Search over isotropic strain for TiAl (P4/mmm). Goal: volume per atom = 15.99 Å³ within 0.03 Å³. Runs: r2SCAN, the unnamed code. Runs are available only at -1.89, -0.36, 0 and +5.2 %.

First run at 0 % gives 16.06 Å³. The result is too high, and a stretched lattice has more volume per atom. That points to −1.89 %, which was run next and gives 15.17 Å³.

Since the target falls between −1.89 % and 0 %, the next run is at −0.36 %. It gives 15.89 Å³. Search ends without a match. The target, 15.99 Å³, falls between the results for the adjacent settings −0.36 % and 0 %, and both miss the tolerance. 0 % comes closest with 16.06 Å³. A straight line between them crosses the target near −0.15 %.